We are looking among 10 films that contain indium for one with an electron affinity of 3.491 eV, to within 0.070 eV. Each candidate is calculated separately with r2SCAN in VASP.

For each candidate, the band gap is known from earlier calculations and is given in the following table.

| candidate | crystal structure | film | band gap (eV) |
|---|---|---|---|
| GaInAg2Se4(100) | I-4 | 9.0 Å | 0.9 |
| Ga2InAs3(010) | Imm2 | 18.7 Å | 0.9 |
| GaIn4Sb5(100) | I-4m2 | 7.0 Å | 0.3 |
| In3AsP2(100) | Imm2 | 4.2 Å | 2.0 |
| YScInN3(110) | I4mm | 4.7 Å | 0.9 |
| AlGaInAs3(11-20) | P3m1 | 8.3 Å | 1.5 |
| CrIn2TeO8(010) | Cmmm | 6.9 Å | 0.3 |
| InCl(100) | Cmcm | 8.6 Å | 2.0 |
| Ga2InAs2P(100) | Imm2 | 4.1 Å | 2.0 |
| AlIn2SbAs2(100) | Imm2 | 4.3 Å | 1.6 |

Earlier results tell us that for films that contain indium, the electron affinity is mostly smaller when the band gap is larger. That guides the choice here. Our first calculation is for CrIn2TeO8(010): 6.687 eV. To bring the value down we choose a larger band gap: In3AsP2(100) has 2.0 eV and gives 3.500 eV. This is close enough to the target of 3.491 eV, and the search ends with this crystal after two runs.